Which pressure gives TiCo3Ru3Mo (P4mm) a lattice parameter c of 7.337 Å, within 0.003 Å, is determined here by calculations with PBEsol in VASP 6.6.1. Runs could be performed at 0, 2, 4 and 6 GPa and at no other settings.

To begin with, a run at 0 GPa gives 7.353 Å.

The value so far was too high. Since pressure usually shortens the lattice parameters, the next run moved to 2 GPa, which gave 7.336 Å.

The result falls within the tolerance, which concluded the search.